# Finding the pressure at which Cs2Pb2I3Cl3 (Pmm2) reaches a given volume per atom

I looked for the pressure at which the volume per atom of Cs2Pb2I3Cl3 (Pmm2) comes to 41.78 Å³, within 0.20 Å³, using PBE in GPAW 26.7.0. Settings other than 0, 0.5, 1 and 1.5 GPa cannot be run.

I started at 0 GPa, which gives 45.17 Å³. The value so far is too high. Since pressure lowers the volume per atom, the next run was 1 GPa, which gave 42.74 Å³.

A linear estimate through the last two runs gives about 1.40 GPa. 1.5 GPa is the nearest setting there, with 41.77 Å³. That is within the tolerance of the target, so the search ends here.